### Adjusting share of In replaced by Ga to reach a target band gap in InSe (single layer)

This search looks for the share of In replaced by Ga that brings the band gap of InSe (single layer) to 3.07 eV within 0.01 eV. All runs use PBE0@PBE in GPAW. Before these calculations, all structures were relaxed with PBEsol. We can run the calculations at 0, 16.7, 50, 83.3 and 100 %, and at no other settings.

At 83.3 %, the first result is 3.48 eV. That is too high, and one run does not show which way to go, so a second run follows at 100 %. It gives 3.68 eV. The linear estimate through the last two points is about 49 %. At 50 %, the nearest setting available, the result is 3.32 eV. Using a straight line through the two latest results gives about 15 %, and the run at 16.7 %, the nearest setting, gives 3.10 eV. That step went the right way but not far enough, so the next run is at 0 %. It gives 3.07 eV. Here the result falls within the tolerance around the target 3.07 eV, and the search ends.